We search 10 crystals of space group C2/m for a formation energy of −1.44 eV/atom within 0.09 eV/atom, running MACE-MPA-0 in MACE 0.3.16 for one candidate after another.

Previous calculations provide the mean nearest-neighbour distance of every candidate, as listed below.

| candidate | mean nearest-neighbour distance (Å) |
|---|---|
| Li7InO4 | 1.891 |
| IrTe2 | 2.657 |
| ScGa4In3O12 | 2.009 |
| Nb2Mo3 | 2.758 |
| Mg4SiGeO8 | 1.886 |
| Hf2N2O | 2.130 |
| Ba2LaAg5O6 | 2.365 |
| ScBN2 | 1.644 |
| ZrTa2C3 | 2.243 |
| Mg5ZnO6 | 2.125 |

For crystals of space group C2/m, earlier results link a larger mean nearest-neighbour distance to a higher formation energy in most cases. This trend guides which candidate is tried next.

The search begins with Hf2N2O, whose formation energy is −2.27 eV/atom.

The result is below the target. We move to a larger mean nearest-neighbour distance and try Ba2LaAg5O6 (2.365 Å), which gives −1.44 eV/atom.

This crystal matches the target of −1.44 eV/atom, and the search ends after two runs.